We look among 12 crystals that contain cadmium for one with a band gap of 2.78 eV, within 0.09 eV. Each candidate is calculated separately with HSE06@PBE in GPAW 26.7.0. The structures used here were not relaxed with the same method: they had been relaxed with PBE beforehand. The mean atomic mass is already known for every candidate and is listed below.

| candidate | structure | mean atomic mass (u) |
|---|---|---|
| Cd5Te2Se2S | Cm | 100.73 |
| Ca2ZnCdO4 | Pm | 40.24 |
| Mg3CdO4 | Cm | 31.17 |
| Cd2SiO4 | I-42d | 45.27 |
| ZnBeCdS3 | P3m1 | 47.16 |
| Be4CdTe4S | Imm2 | 69.09 |
| CdHSeCl | P6_3mc | 56.96 |
| HfCd2GeO6 | R3 | 57.19 |
| Mg2CdO3 | P-3m1 | 34.84 |
| Ga2CdS4 | I-4 | 54.30 |
| AlGaCdS4 | P2 | 48.19 |
| Cd2TeS | Cm | 96.12 |

What we know from crystals that contain cadmium is that a higher mean atomic mass tends to come with a smaller band gap. The choice of candidates follows from this. Our first candidate, Ca2ZnCdO4, gives 2.88 eV. The value exceeds the target. Next is Cd2SiO4, with a higher mean atomic mass, namely 45.27 u. The calculation gives 3.06 eV. The result for Cd2SiO4 moved away from the target, against the rule of thumb. So the mean atomic mass is not all that counts, and we continue the search. We are too high. A crystal with a higher mean atomic mass should help. Ga2CdS4 has 54.30 u and gives 3.05 eV. The value exceeds the target, so HfCd2GeO6, with a higher mean atomic mass of 57.19 u, comes next and gives 3.36 eV. For HfCd2GeO6 the rule of thumb fails, since its result lies further from the target. Other factors besides the mean atomic mass matter, and the search continues. Since the result is too high, we pick a crystal with a higher mean atomic mass, namely Be4CdTe4S (69.09 u), and get 2.85 eV. We have found the crystal we were looking for, after five runs.